Runs with EAM in LAMMPS determine at which pressure the lattice parameter b of CoCuAg (Imm2) equals 3.5492 Å, within 0.0030 Å. The search is limited to the settings 0, 3, 6 and 9 GPa.

Starting at 0 GPa, the calculation gives 3.5803 Å. Because pressure usually shortens the lattice parameters, a result that is too high points to 6 GPa as the next setting. That run gives 3.5310 Å. A straight line through the last two runs reaches the target at about 3.8 GPa. The nearest available setting is 3 GPa, which gives 3.5507 Å. With the result inside the tolerance around the target of 3.5492 Å, the search finishes after three runs.